Calculations with PET-OMat-S in UPET are used to establish the pressure that gives NiCu (Cmmm) a mean nearest-neighbour distance of 2.4369 Å, to within 0.0020 Å. The available settings are restricted to 0, 3, 6, 9 and 12 GPa.

A first calculation is made at 0 GPa, with the result 2.4496 Å. The current value being too high, the next setting is taken on the side indicated by the fact that pressure usually brings the atoms closer together. At 6 GPa, 2.4231 Å is found.

On a straight line through the last two results the target lies near 2.9 GPa. This is approximated by 3 GPa, which gives 2.4358 Å. The target of 2.4369 Å is thus reached within the tolerance, and the search ends here.